Our question is simple to state: what biaxial strain in the (110) plane brings the minimum direct gap of SiO2 (rutile) to 4.82 eV, to within 0.05 eV? Calculations with PBE in GPAW will tell us. The geometry of each crystal comes from an earlier relaxation with PBEsol, a separate method. Runs are available at 0, +1, +2 and +3 % and at no other settings.

The first run, at +2 %, gives 4.52 eV. Since the value is too low and one run gives no direction, we probe at +3 %. This gives 4.20 eV. The straight line through our last two points crosses the target near +1.1 %. Running at +1 %, the closest setting, gives 4.83 eV. We are now close enough to the target of 4.82 eV, and the search is complete after three runs.